We looked for the pressure at which the band gap of AlGaIn2S6 (P-6m2) comes to 0.285 eV, allowing a tolerance of 0.010 eV. Each run used PBEsol in SIESTA. Bear in mind that we can only look at 0, 1, 2 and 4 GPa, since those are the settings for which runs can be done here.

Starting from 0 GPa, the first result is 0.211 eV. The first run sat at one end of the available settings and its value came out too low. That leaves only the settings on one side, so the next run uses 2 GPa, which gives 0.349 eV.

A straight-line estimate through the last two runs lands at about 1.1 GPa. Since 1 GPa is the nearest available setting, that was run next, giving 0.282 eV. This is within the tolerance of the target, so the search stops here after three runs.